Tuning the volume per atom of In6WO12 (R-3) by varying the biaxial strain in the (0001) plane

A value of the biaxial strain in the (0001) plane is looked for at which the volume per atom of In6WO12 (R-3) lies within 0.02 Å³ of 12.07 Å³. The calculations are done in Quantum ESPRESSO 7.5 with PBEsol. It should be kept in mind that runs are possible at -1.5, -0.75, 0, +0.75 and +1.5 % and at no other settings.

At 0 %, the first run gives 12.26 Å³. The result obtained so far is too high. This can be corrected by using the fact that stretching a crystal usually gives it more volume. On that basis -0.75 % is chosen, giving 12.16 Å³.

From the last two runs, a straight line gives about -1.43 % for the target. The closest available setting, -1.5 %, is chosen, and 12.06 Å³ is found. The required accuracy has been reached, and the search is finished with three runs.